Take 11 films with (100) faces. We're looking for an ionisation energy of 6.7 eV, to within 0.1 eV. We compute one candidate at a time, with PBEsol in the unnamed plane-wave code.

Each candidate has a known mean nearest-neighbour distance from earlier calculations. They are listed below.

| candidate | crystal structure | film | mean nearest-neighbour distance (Å) |
|---|---|---|---|
| InTlS2(100) | I4/mcm | 15.5 Å | 2.6753 |
| Si3SnF(100) | – | 13 Å, H-capped, F at the surface | 2.1216 |
| MgGa2SiN4(100) | I-42m | 11.4 Å | 1.8246 |
| Si5Ge4C(100) | Imm2 | 3.7 Å | 2.1356 |
| Cu2SiS3(100) | Cmc2_1 | 10.8 Å | 2.1538 |
| V2O5(100) | Pmmn | 5.3 Å | 1.6656 |
| Li2ScInO4(100) | I-4m2 | 8.5 Å | 2.0907 |
| V2CuO6(100) | P-1 | 10.4 Å | 1.7138 |
| ZnAlNO(100) | Pca2_1 | 5.5 Å | 1.7860 |
| KAgSb2S4(100) | C2 | 17.1 Å | 2.5140 |
| Ag2S3(100) | Fdd2 | 15.0 Å | 2.2174 |

In films with (100) faces, earlier results link the two the other way round. A larger mean nearest-neighbour distance mostly means a lower ionisation energy. We let that steer the choice.

We start with InTlS2(100). Its ionisation energy comes out at 5.7 eV. The value is too low, so we move to a smaller mean nearest-neighbour distance. We take Ag2S3(100) (2.2174 Å) and get 5.3 eV. The result for Ag2S3(100) moved away from the target. That goes against the rule of thumb. So the mean nearest-neighbour distance isn't all that counts. We keep going. To raise the result, the next crystal has a smaller mean nearest-neighbour distance: ZnAlNO(100), 1.7860 Å, giving 5.5 eV. Below target. Next is V2O5(100), whose mean nearest-neighbour distance is smaller, at 1.6656 Å. We get 8.3 eV. A linear estimate from the last two results says: mean nearest-neighbour distance near 1.7344 Å. The nearest candidate left is V2CuO6(100), with 1.7138 Å. Result: 6.7 eV. So this is the crystal we were looking for.